The lattice parameter a of Hg4Te3Se (Pmm2) is to reach 4.43 Å within 0.02 Å. The share of Te replaced by S needed is found by calculations with PBEsol in VASP 6.6.1. Calculations can be run at 0, 33.3, 66.7 and 100 % and at no other settings.

Run 1 at 66.7 %: 4.32 Å. Too low, direction unknown from one run. Second run at 100 % gives 4.21 Å.

By a straight line through the last two runs, the target lies at about 33 %. Run at 33.3 %, the nearest available: 4.43 Å. The search is complete after three runs, as this result lies within tolerance.